We look for a crystal with a Fermi velocity of 4.200 ×10⁵ m/s within 0.200 ×10⁵ m/s among 8 crystals with the bcc structure. Each candidate gets its own r2SCAN+D3(BJ) calculation in VASP 6.6.1.

Earlier calculations supply the mean nearest-neighbour distance for all candidates. We list them in the table below.

| candidate | mean nearest-neighbour distance (Å) |
|---|---|
| Bi | 3.40 |
| Ca | 3.81 |
| K | 4.58 |
| Pb | 3.40 |
| Sb | 3.24 |
| Ag | 2.81 |
| Li | 2.97 |
| Al | 2.74 |

For crystals with the bcc structure, earlier results link a larger mean nearest-neighbour distance mostly to a lower Fermi velocity. We pick candidates with this in mind.

We start with Li, which gives 9.158 ×10⁵ m/s. Too high, so we turn to a larger mean nearest-neighbour distance and pick Ca (3.81 Å). The result is 4.148 ×10⁵ m/s. That matches the target 4.200 ×10⁵ m/s within the tolerance, and the search stops at this crystal after two runs.